A mean nearest-neighbour distance of 2.44 Å, within 0.03 Å, is sought among 11 crystals that contain germanium. The mean nearest-neighbour distance of each candidate is obtained separately from a PBE calculation in VASP 6.6.1.

Already known for all of them, the mean atomic mass is shown in the following table.

| candidate | structure | mean atomic mass (u) |
|---|---|---|
| Pt4SiGe3 | I4mm | 128 |
| Al2CoNi2Ge | P4mm | 50 |
| ZrNbSiGe | R3m | 71 |
| TiGeO4 | P-42_1m | 31 |
| GeSb2Te2Se2 | Pmm2 | 104 |
| Ge6TeSe2S3 | P4/mmm | 68 |
| Hf4Ti2SiGeO16 | Pmmm | 49 |
| MgHg3Ge2Se8 | C2 | 100 |
| NiPdGe | P-62m | 79 |
| Ti3CoNi2Si2Ge | Pm | 50 |
| GeSn3O8 | Pmmm | 46 |

Earlier results for crystals that contain germanium point to a tendency for the mean nearest-neighbour distance to be larger when the mean atomic mass is higher, and the search makes use of this.

First to be calculated is MgHg3Ge2Se8, which comes out at 2.49 Å. That is too high, so a crystal with a lower mean atomic mass is chosen next: NiPdGe, whose mean atomic mass is 79 u. It gives 2.45 Å. This result lies within the tolerance, and the crystal is the one sought.